**Crystals that contain ruthenium screened for a target density of states near the Fermi level**

Task: among 16 crystals that contain ruthenium, find one with a density of states near the Fermi level of 0.497 states/eV per atom ± 0.040 states/eV per atom. Candidates are calculated one by one with PBE in VASP. Values of mean nearest-neighbour distance for the candidates are known from earlier calculations and are given in the following table.

```json
[
  {"candidate": "LaRu2P2 (I4/mmm)", "mean nearest-neighbour distance (Å)": 2.5179},
  {"candidate": "CuRu (R-3m)", "mean nearest-neighbour distance (Å)": 2.6373},
  {"candidate": "TiTaRu2 (P2/m)", "mean nearest-neighbour distance (Å)": 2.6593},
  {"candidate": "MgRuP2 (R3m)", "mean nearest-neighbour distance (Å)": 2.3178},
  {"candidate": "CuRu3 (P4/mmm)", "mean nearest-neighbour distance (Å)": 2.6568},
  {"candidate": "Al2CuPtRu2 (P4mm)", "mean nearest-neighbour distance (Å)": 2.5756},
  {"candidate": "PtRu5 (Pmmm)", "mean nearest-neighbour distance (Å)": 2.6628},
  {"candidate": "Ta2CrRuN4 (P3m1)", "mean nearest-neighbour distance (Å)": 1.9430},
  {"candidate": "IrRu3 (Pmm2)", "mean nearest-neighbour distance (Å)": 2.6700},
  {"candidate": "Ni2Ru3 (P-3m1)", "mean nearest-neighbour distance (Å)": 2.4091},
  {"candidate": "La2VRuO6 (P4/mmm)", "mean nearest-neighbour distance (Å)": 2.1061},
  {"candidate": "Ru2Mo (C2/c)", "mean nearest-neighbour distance (Å)": 2.6629},
  {"candidate": "Co3Ni5Ru2 (P-6m2)", "mean nearest-neighbour distance (Å)": 2.4970},
  {"candidate": "Ca2RuSnO6 (P4/mmm)", "mean nearest-neighbour distance (Å)": 2.1430},
  {"candidate": "TaAlCoRu (P4mm)", "mean nearest-neighbour distance (Å)": 2.6151},
  {"candidate": "Sr2ZrRuO6 (Pmm2)", "mean nearest-neighbour distance (Å)": 2.1759}
]
```

Previous results show that, for crystals that contain ruthenium, the mean nearest-neighbour distances and densities of states near the Fermi level mostly rise together: a larger mean nearest-neighbour distance goes with a higher density of states near the Fermi level. The choice was made accordingly.

The search begins with Ta2CrRuN4, which gives 0.439 states/eV per atom. To raise the value, La2VRuO6 is calculated (mean nearest-neighbour distance 2.1061 Å, larger): 0.478 states/eV per atom. With this result the search ends, since this crystal is the one being looked for.